The task is to find the biaxial strain in the (11-20) plane that gives Zr5Sb4 (P6_3/mcm) a volume per atom of 22.01 Å³, to within 0.04 Å³. The volume per atom is calculated with r2SCAN in VASP 6.6.1. Only the settings -3, -2, -1 and 0 % can be computed.

At 0 %, the calculation yields 22.28 Å³.

The current value is too high. Since stretching a crystal usually gives it more volume, the setting should move accordingly. The next run uses -2 %. Its value is 21.79 Å³.

A linear estimate from the last two runs puts the target near -1.1 %. We run at -1 %, the closest available setting, and obtain 22.03 Å³.

The tolerance is satisfied. The search therefore ends.